Tuning the mean nearest-neighbour distance of Si (Cmcm) by pressure

Question: at which pressure does the mean nearest-neighbour distance of Si (Cmcm) reach 2.316 Å, within 0.003 Å? Calculations with PBE in VASP 6.6.1 are used to answer it. Only the following settings can be checked: 0, 2, 4, 6 and 8 GPa.

A first calculation at 0 GPa returns 2.353 Å.

Current result: too high. It is known that pressure usually brings the atoms closer together. That points to 2 GPa, which gives 2.333 Å.

A straight line through the last two runs reaches the target at about 3.7 GPa. The nearest available setting is 4 GPa, which gives 2.315 Å.

This lies within tolerance of the target of 2.316 Å, and the search ends after three runs.